Target volume per atom of Zn7HgTe8 (Pm) by varying the biaxial strain in the (010) plane

Question: which biaxial strain in the (010) plane gives Zn7HgTe8 (Pm) a volume per atom of 28.17 Å³, to within 0.08 Å³? Runs with VASP at the PBEsol level settle it. No setting other than -1.5, 0, +1.5 and +3 % can be run.

Starting at 0 %, we obtain 28.72 Å³. -1.5 % is run next, because the value is too high and stretching a crystal usually gives it more volume. It gives 28.20 Å³. That is within tolerance, so no further run is needed. The search took two runs.